### Which of the crystals of four elements has the wanted effective hole mass?

Which of 13 crystals of four elements has an effective hole mass of 0.530 mₑ, within 0.070 mₑ? I calculate the effective hole mass with LDA (VWN) in FLEUR MaX-R8.1, one candidate at a time. All structures come from an earlier relaxation with PBEsol.

I start from the minimum direct gap of each candidate, known from earlier calculations:

```json
[
  {"candidate": "YGa2InO6", "structure": "P-3m1", "minimum direct gap (eV)": 2.2},
  {"candidate": "ZnCdSeS", "structure": "Pmm2", "minimum direct gap (eV)": 0.8},
  {"candidate": "Si2GeSnO8", "structure": "Cmm2", "minimum direct gap (eV)": 2.4},
  {"candidate": "ScAlGaN3", "structure": "P3m1", "minimum direct gap (eV)": 1.9},
  {"candidate": "Sc3Al2InN6", "structure": "P3m1", "minimum direct gap (eV)": 1.3},
  {"candidate": "Sc2BiBrO4", "structure": "P4/mmm", "minimum direct gap (eV)": 2.4},
  {"candidate": "KTiCuN2", "structure": "P-4m2", "minimum direct gap (eV)": 1.3},
  {"candidate": "Sc2AlInN4", "structure": "R-3m", "minimum direct gap (eV)": 2.0},
  {"candidate": "TiSnPb2O6", "structure": "Fm-3m", "minimum direct gap (eV)": 2.6},
  {"candidate": "Na2Be2SbAs", "structure": "P-6m2", "minimum direct gap (eV)": 0.9},
  {"candidate": "BaAgSF", "structure": "P4/nmm", "minimum direct gap (eV)": 1.4},
  {"candidate": "K2Be2SbAs", "structure": "P-6m2", "minimum direct gap (eV)": 0.5},
  {"candidate": "LaAlGa2O6", "structure": "R3", "minimum direct gap (eV)": 3.2}
]
```

Among crystals of four elements, a larger minimum direct gap mostly goes with a larger effective hole mass, as earlier results show. This tells me which candidate to try.

I start with ZnCdSeS, whose effective hole mass comes out as 0.210 mₑ.

Since the value is too low, I choose a crystal with a larger minimum direct gap, namely Sc3Al2InN6 at 1.3 eV. Its result is 0.551 mₑ.

That matches the target of 0.530 mₑ, and I stop after two runs.